## Finding a crystal with a set formation energy among crystals of four elements

I searched 9 crystals of four elements for one with a formation energy of -2.8322 eV/atom, allowing 0.1000 eV/atom either way. The formation energy of each candidate came from a separate r2SCAN calculation in VASP 6.6.1. The table below lists the mean nearest-neighbour distance for each candidate, as known from earlier calculations.

| candidate | mean nearest-neighbour distance (Å) |
|---|---|
| BaLa2FeO6 (R-3) | 2.08 |
| Cs2Ag4BrCl5 (Amm2) | 2.75 |
| Hf4ZnCdO10 (Amm2) | 2.02 |
| Sr2LaTaO6 (P4/mmm) | 2.25 |
| CdHgAs2P2 (C222) | 2.40 |
| SrSn2PbSe6 (Imm2) | 2.78 |
| Si2GePbO8 (P3) | 1.66 |
| ZrTiMoN3 (I4mm) | 2.12 |
| LuSc2AlO6 (R3) | 1.98 |

The choice is guided by earlier results for crystals of four elements: in those, a larger mean nearest-neighbour distance mostly came with a higher formation energy.

The search begins with Hf4ZnCdO10. Its formation energy is -3.2439 eV/atom. That is too low, so the next candidate should have a larger mean nearest-neighbour distance: ZrTiMoN3, with a mean nearest-neighbour distance of 2.12 Å. It gives -1.3750 eV/atom. Drawing a straight line through the last two points, the target should lie near a mean nearest-neighbour distance of 2.04 Å. The closest remaining candidate is BaLa2FeO6 at 2.08 Å, which gives -2.7888 eV/atom. This is close enough to the target of -2.8322 eV/atom, so the search ends here, after three runs.